The question is which biaxial strain in the (001) plane brings the minimum optical phonon frequency of SnO2 (rutile) to 82 cm⁻¹, with a tolerance of 1 cm⁻¹. It is answered with PBE+D3(BJ) calculations in CP2K. Results can be obtained for -1, 0, +1 and +2 %, and for no setting in between or beyond.

Starting at 0 %, the result is 75 cm⁻¹. A second run at −1 % is needed to establish the direction, since the first value is too low. It gives 68 cm⁻¹. From a straight line through the two latest points, the target lies at about +1.0 %. At +1 %, the nearest setting, the result is 83 cm⁻¹. The run at +1 % gives 83 cm⁻¹, which meets the target of 82 cm⁻¹ after three runs.